## The biaxial strain in the (0001) plane at which Li8HfO6 (R-3) reaches the wanted band gap

In this part we want to find the biaxial strain in the (0001) plane at which the band gap of Li8HfO6 (R-3) reaches 7.36 eV, within 0.01 eV. To answer this we ran calculations with HSE06@PBE in GPAW. All crystal structures come from an earlier relaxation with PBEsol. Only the settings -0.8, 0, +0.8 and +1.6 % were possible for the runs.

The first run, at 0 %, gives 7.33 eV. Since this is too low and we do not yet know which way the value changes, we also ran -0.8 %, which gives 7.36 eV. We stopped here, since this result is within the tolerance. In total the search took two runs.